This search varies the biaxial strain in the (0001) plane for GaN (wurtzite) until its Poisson's ratio comes within 0.0020 of 0.2844. Each run uses PBEsol in Quantum ESPRESSO 7.5. Runs are possible only at -3, -2, -1 and 0 %.

The first try uses 0 % and yields 0.2632. The first run uses the setting at one end of the range and gives a value that is too low. Only settings on one side remain, so −2 % comes next. It gives 0.2852. With this result inside the tolerance, the search ends. It takes two runs in all. To reach 0.2844 exactly, interpolation suggests a setting of about −1.93 %.